Determination of the biaxial strain in the (001) plane that yields a prescribed strain normal to the plane in Mo4Se7S (Pm)

Calculations with rev-vdW-DF2 in VASP are used to find the biaxial strain in the (001) plane for which Mo4Se7S (Pm) attains a strain normal to the plane of -0.341 %, to within 0.070 %. The settings considered here are restricted to -1.5, -0.75, +0.75 and +1.5 %.

An initial run is made at -0.75 % and results in 0.330 %. It is known that a crystal that is stretched in a plane usually gets thinner across it. With the current value too high, the calculation was therefore repeated at +1.5 %, which yielded -0.729 %. A linear estimate from the last two runs places the target near +0.68 %. The closest setting available is +0.75 %, and it yields -0.387 %. The target is thus reached within the tolerance, and the search was completed after three runs.